Matching a wanted maximum gap near the Fermi level within point defects in crystals that contain copper

We search 15 point defects in crystals that contain copper for a maximum gap near the Fermi level of 1.51 eV, allowing 0.08 eV. The maximum gap near the Fermi level of each candidate is computed separately with r2SCAN in the unnamed plane-wave code. Below is the distance to the site's neighbours of each candidate, as obtained in earlier calculations.

```
candidate      crystal structure                                                              defect  mean distance to neighbours (Å)
CuAg2PSe4                    I-4                                          As-doped, cell of 40 atoms                            2.386
AlCuSe2                    I-42d                                                              10% Ag                            2.606
HfCu2Se3                    C2/m                                           I-doped, cell of 24 atoms                            2.974
TaCu3Te4                   P-43m                                          Bi-doped, cell of 32 atoms                            2.704
ScInCu2O4                  P-3m1  Zn-doped, −1% biaxial strain in the (0001) plane, cell of 32 atoms                            2.128
ZnCu2SiTe4                 I-42m                                          Ag-doped, cell of 32 atoms                            2.739
CuScO2                  P6_3/mmc                                           S-doped, cell of 32 atoms                            2.108
CuBC4N4                    P-43m                                          Al-doped, cell of 40 atoms                            1.828
Cu2ZnSnS4                    I-4                                          Ta-doped, cell of 32 atoms                            2.350
GaInCu2O4                   Pmma                                          Sn-doped, cell of 32 atoms                            2.108
Ga2CuAgTe2Se2                 C2                                                              10% Zn                            2.536
CuCSN                        R3m                                          Sb-doped, cell of 32 atoms                            2.084
Cu2ZnSnSe4                   I-4                                          Cl-doped, cell of 40 atoms                            2.617
CuInS2                     I-42d                                                              25% Ga                            2.321
YCuO2                       R-3m                                          Ag-doped, cell of 28 atoms                            2.042
```

Earlier results for point defects in crystals that contain copper show that those with a larger distance to the site's neighbours mostly have a smaller maximum gap near the Fermi level. This guides the choice of candidates.

The first result, for Ga2CuAgTe2Se2 with 10% Zn, is 0.59 eV. Since the value is below the target, we turn to Zn-doped ScInCu2O4, with a smaller distance to the site's neighbours of 2.128 Å. It returns 1.52 eV. The result is close enough to 1.51 eV, and this crystal completes the search.